Candidates from 16 crystals of space group P31m are calculated one by one with PET-MAD-S 1.6+D3(BJ) in UPET until one has a bulk modulus of 182.3 GPa within 6.0 GPa. The volume per atom of each candidate, known from earlier calculations, is listed below.

\begin{tabular}{lr}
\hline
candidate & volume per atom (Å³) \\
\hline
Ga12Te9SeS2 & 28.232 \\
Mg3Cd3Te5S & 31.786 \\
Zn2Cd2TeSe2S & 25.761 \\
Si2GePb3C6 & 14.380 \\
Al3Ga3Sb3AsP2 & 24.556 \\
Mg3Cd3TeS5 & 25.044 \\
Zn3Si2GeN6 & 10.662 \\
Ge2SnSe3S3 & 22.320 \\
Al3GaIn2N6 & 12.064 \\
GeSn2Se3S3 & 23.454 \\
Al4Te2SeS & 27.261 \\
SiGe2Pb3C6 & 14.695 \\
Al5GaN6 & 10.470 \\
Al3Ga3Sb3As2P & 24.998 \\
Ga12Te9Se2S & 28.495 \\
Al2GaIn9Te3Se9 & 29.395 \\
\hline
\end{tabular}

Earlier results for crystals of space group P31m show that those with a larger volume per atom mostly have a lower bulk modulus, which guides the choice.

The search begins with Al3Ga3Sb3AsP2, with a bulk modulus of 65.3 GPa.

Too low. The next candidate has a smaller volume per atom: Al5GaN6, at 10.470 Å³, gives 197.7 GPa.

A straight line through the last two results puts the target at a volume per atom of about 12.108 Å³. Of those left, Al3GaIn2N6 (12.064 Å³) comes nearest and gives 186.1 GPa.

This result is within tolerance of the target, so this is the crystal sought.